Finding the biaxial strain in its plane at which GeSn2Se6 (single layer) reaches a target maximum zone-centre phonon frequency without LO shift

The question is at which biaxial strain in its plane the maximum zone-centre phonon frequency without LO shift of GeSn2Se6 (single layer) reaches 261.88 cm⁻¹, within 1.00 cm⁻¹. We answer it with PBEsol calculations in VASP. The available runs are at 0, +1.5, +3 and +6 % only.

Starting from +6 %, we obtain 246.82 cm⁻¹.

The first run used a setting at the end of the range. Its result was too low. Only settings on one side remain. The next run uses +3 %. It gives 261.30 cm⁻¹.

This is close enough to 261.88 cm⁻¹, within the tolerance. The search ends after two runs.